The question here is which of 12 crystals that contain caesium has a band gap of 1.44 eV, within 0.03 eV. We calculate the band gap one candidate at a time with PBEsol+D3 in GPAW. One thing to keep in mind is that the structures were relaxed with r2SCAN before these calculations were done.

For every candidate we already know the mean atomic mass, listed below.

| candidate | mean atomic mass (u) |
|---|---|
| CsAuI3 (I4/mmm) | 142.1 |
| CsS (P-62m) | 82.5 |
| CsAgO (I4/mmm) | 85.6 |
| Cs3AuGe4 (Pmmn) | 110.8 |
| CsAuCl3 (I4/mmm) | 87.2 |
| Cs2AgBiI4Br2 (I4/mmm) | 125.0 |
| CsK5S6 (Amm2) | 43.4 |
| Cs2NaSbCl6 (Fm-3m) | 62.3 |
| Cs2NaBiI6 (P4/mmm) | 125.9 |
| Cs5KS6 (Amm2) | 74.7 |
| Cs2AgBiBr6 (Fm-3m) | 106.2 |
| CsKS2 (P-62m) | 59.0 |

To choose the next candidate, we lean on earlier results for crystals that contain caesium, which show that those with a higher mean atomic mass mostly have a smaller band gap.

1. Starting with Cs5KS6, the band gap is 1.51 eV.
2. The result exceeds the target. The next choice, CsS, has a higher mean atomic mass of 82.5 u and gives 1.51 eV.
3. The result exceeds the target, so a higher mean atomic mass is needed. CsAuCl3 has 87.2 u and gives 0.71 eV.
4. This is below the target. The next crystal is CsAgO, whose mean atomic mass of 85.6 u is lower. It gives 1.41 eV.

This result is close enough to 1.44 eV, which makes it the crystal we were after.